At which biaxial strain in the (001) plane does the band gap of Ba2YInSe5 (Cmc2_1) come to 2.048 eV, within 0.005 eV? Calculations with HSE06@PBE in GPAW answer the question. Before these calculations, we relax all crystal structures with r2SCAN. The data set contains runs at -1, -0.5, 0, +0.5 and +1 % only.

A first run at 0 % returns 2.005 eV. That is too low, and one run does not show which way to go, so a second run follows at +1 %. It gives 1.958 eV.

A linear estimate from the last two runs puts the target near −0.91 %. We run at −1 %, the closest setting available, and obtain 2.050 eV. This value falls within the tolerance of the target, so the search ends here after three runs.